Search among point defects in crystals that contain nitrogen for a given change in volume per atom

The task is to find, among 11 point defects in crystals that contain nitrogen, one whose change in volume per atom is 1.1 % within 0.2 %. Calculations use LDA in Quantum ESPRESSO, one crystal at a time.

Candidates and their distance to the site's neighbours, known from earlier calculations:

| candidate | crystal structure | defect | mean distance to neighbours (Å) |
|---|---|---|---|
| GaAl3N4 | P3m1 | O-doped, cell of 32 atoms | 1.94 |
| Sc2InN3 | P-3m1 | 4.17% O | 2.33 |
| GaInN2 | P3m1 | Si-doped, +0.75% biaxial strain in the (0001) plane, cell of 36 atoms | 2.34 |
| Sc2VN3 | P-3m1 | Hf-doped, cell of 24 atoms | 2.15 |
| HfWN | P31m | 16.7% C | 2.15 |
| Ti2Nb2CN3 | I4/mmm | P-doped, cell of 32 atoms | 2.34 |
| TiMoN2 | P-6m2 | 25% Nb | 2.17 |
| TaNb3CN3 | P4mm | W-doped, cell of 32 atoms | 2.18 |
| ScAlInN3 | P3m1 | C-doped, cell of 24 atoms | 2.17 |
| Al2Ga2AsN3 | Cm | 25% Pb | 2.35 |
| Hf3CN2 | P6_322 | 25% Se | 2.50 |

Earlier results show a pattern for point defects in crystals that contain nitrogen. Those with a larger distance to the site's neighbours mostly also have a larger change in volume per atom, which guides the next pick. Hf-doped Sc2VN3 is run first and yields 3.2 %. Too high, so next is O-doped GaAl3N4, with its smaller distance to the site's neighbours (1.94 Å). It comes out at 1.0 %. With this result the search is complete: this crystal meets 1.1 %.